Screening crystals that contain lead for a specified effective electron mass

A crystal with an effective electron mass of 0.19 mₑ, within 0.02 mₑ, was sought among 11 crystals that contain lead. The effective electron mass was calculated for one candidate after another with revPBE in SIESTA. Structural relaxation had been carried out beforehand with PBE. Earlier calculations have already provided the band gap of every candidate. These values are listed here:

\begin{tabular}{lrr}
\hline
candidate & structure & band gap (eV) \\
\hline
CdPbS2 & R3m & 1.268 \\
SrSn2PbO6 & I-42m & 1.276 \\
ZnPbSeS & R3m & 1.090 \\
TiSnPb2O6 & Pmm2 & 1.766 \\
Pb5Te4S & I4/mmm & 0.583 \\
CaAl4PbSe8 & P422 & 2.564 \\
CdPbSe2 & R3m & 1.037 \\
Cd5PbSe6 & P3m1 & 0.967 \\
CdPbSeS & R3m & 0.782 \\
CaAl4PbS8 & P422 & 3.204 \\
CaTiSnPbO6 & I-4 & 2.430 \\
\hline
\end{tabular}

The candidates were chosen with the help of earlier results for crystals that contain lead, in which a larger band gap mostly goes together with a larger effective electron mass.

The first calculation was done for SrSn2PbO6 and gave an effective electron mass of 0.44 mₑ. The result exceeded the target, and CdPbSe2, whose band gap was 1.037 eV, was chosen for its smaller band gap. It gave 0.25 mₑ. A linear estimate from the last two results places the target at a band gap of about 0.962 eV. The nearest remaining candidate is Cd5PbSe6, at 0.967 eV, which gave 0.18 mₑ. The tolerance is met, so this is the crystal that was being looked for.